## Among crystals that contain strontium, a crystal with the right elastic constant C11

The task is to pick out, among 10 crystals that contain strontium, one with an elastic constant C11 of 107.44 GPa, within 9.00 GPa. Each candidate is calculated in turn with MACE-MPA-0 in MACE 0.3.16.

For every candidate, the formation energy is known from previous calculations, as the following table shows.

| candidate | structure | formation energy (eV/atom) |
|---|---|---|
| SrTiAl2O6 | P-3m1 | -2.917 |
| SrGeS3 | cubic perovskite | -0.770 |
| SrSn2PbO6 | Fm-3m | -1.926 |
| BaSrCd4As4 | P-3m1 | -0.639 |
| Sr3Ti2RuO9 | P-3m1 | -2.841 |
| SrSi2Pb2 | P-3m1 | 0.059 |
| Sr2GaSbO6 | P4/mmm | -2.335 |
| SrSc2B2O7 | R32 | -3.136 |
| Sr3SiSe | P3m1 | -0.764 |
| Sr2AlBiO6 | P4/mmm | -2.318 |

In earlier calculations on crystals that contain strontium, a higher formation energy has mostly been accompanied by a lower elastic constant C11, which gives the search a sensible direction. The calculation begins with Sr3Ti2RuO9 and returns 274.25 GPa. That is too high, so the next candidate should have a higher formation energy: SrGeS3, with -0.770 eV/atom. It gives 111.63 GPa. This result is close enough to the target of 107.44 GPa, which makes this crystal the one sought.